A crystal with a given mean nearest-neighbour distance among crystals that contain tantalum

Which of 10 crystals that contain tantalum has a mean nearest-neighbour distance of 2.53 Å, within 0.03 Å? The mean nearest-neighbour distance is calculated with PET-MAD-S 1.6 in UPET 0.3.1, one candidate at a time.

Each candidate comes with its mean atomic mass, which is already known:

```
candidate,mean atomic mass (u)
TaNbTl6Se8 (P-43m),133.24
Ta3NbAs2P2 (Cm),105.94
HfTaMoC3 (C2/m),81.90
K2TaVO6 (P4/mmm),40.61
ZrTaC2 (C2/m),74.05
TiTa3C3 (R3m),89.54
TaNb2Ru9 (P4/mmm),106.37
Ta2NbWO6 (Cm),73.46
Ti2TaNbSi8 (Pm),49.52
TaFeP (Pnma),89.26
```

For crystals that contain tantalum, earlier results link mean atomic mass and mean nearest-neighbour distance: where the mean atomic mass is higher, the mean nearest-neighbour distance is mostly larger. This trend guides the choice.

First comes ZrTaC2, whose mean nearest-neighbour distance is 2.26 Å. Below the target: the next choice is Ta3NbAs2P2, with a higher mean atomic mass of 105.94 u, giving 2.55 Å. This is the crystal sought. It was found after two runs.